### Crystals that contain selenium: selection by mean nearest-neighbour distance

Among 16 crystals that contain selenium, a crystal with a mean nearest-neighbour distance of 2.6882 Å ± 0.0200 Å is sought. Candidates are calculated one by one with PET-OMat-S in UPET.

Known mean atomic mass of the candidates:

```json
[
  {"candidate": "Zn2Cd2Te3Se (P3m1)", "mean atomic mass (u)": 102.17},
  {"candidate": "Ge4TeSe2S5 (Cm)", "mean atomic mass (u)": 61.36},
  {"candidate": "Ge8Se5S3 (C2/m)", "mean atomic mass (u)": 67.00},
  {"candidate": "Pb5SeS4 (C2/m)", "mean atomic mass (u)": 124.32},
  {"candidate": "MgCdTeSe (I2_12_12_1)", "mean atomic mass (u)": 85.82},
  {"candidate": "GeSn2TeSe3 (Cm)", "mean atomic mass (u)": 96.37},
  {"candidate": "BiSbSe3 (Pnma)", "mean atomic mass (u)": 113.53},
  {"candidate": "BeCu2SnSe4 (I-42m)", "mean atomic mass (u)": 71.34},
  {"candidate": "GaSe (P6_3/mmc)", "mean atomic mass (u)": 74.35},
  {"candidate": "CdHgSn2Se2 (Pccm)", "mean atomic mass (u)": 118.06},
  {"candidate": "Li2Sb2SeS3 (Pm)", "mean atomic mass (u)": 54.07},
  {"candidate": "Zn2Cd2TeSeS2 (Amm2)", "mean atomic mass (u)": 78.28},
  {"candidate": "MgZn4CdSe2S4 (C222)", "mean atomic mass (u)": 57.03},
  {"candidate": "Cd3HgSe4 (R-3m)", "mean atomic mass (u)": 106.71},
  {"candidate": "TiWSe5 (I4mm)", "mean atomic mass (u)": 89.51},
  {"candidate": "CsLaTi2Se6 (P-6m2)", "mean atomic mass (u)": 84.14}
]
```

In earlier results for crystals that contain selenium, mean atomic mass and mean nearest-neighbour distance mostly rise together, with a higher mean atomic mass corresponding to a larger mean nearest-neighbour distance. Candidates are chosen accordingly.

1. Starting with Pb5SeS4 gives 3.0041 Å.
2. This is too high, so a crystal with a lower mean atomic mass is next: TiWSe5, with a mean atomic mass of 89.51 u. It gives 2.4026 Å.
3. A straight line through the last two results puts the target at a mean atomic mass of about 106.04 u. Of the remaining candidates, Cd3HgSe4 comes nearest (106.71 u). It gives 2.8718 Å.
4. Linear estimate from the last two points: target at a mean atomic mass of about 99.98 u. Closest remaining candidate: Zn2Cd2Te3Se, at 102.17 u. Result: 2.6817 Å.

This crystal satisfies the tolerance for the target value 2.6882 Å, which ends the search after four runs.